We want to know the biaxial strain in the (0001) plane for which the density of FeCuSe2 (P3m1) comes to 5.44 g/cm³ within 0.01 g/cm³. Calculations with PBE, carried out in VASP 6.6.1, will tell us. Only -1.5, -0.75, 0, +0.75 and +1.5 % are available as settings for the runs, and any answer must be chosen from among them.

At 0 %, where we start, the calculation gives 5.34 g/cm³. Since the value is too low and stretching a crystal usually lowers its density, there is no need to test settings on the other side. The next run, at -1.5 %, produces 5.44 g/cm³. The result is within the accepted tolerance, so we can stop.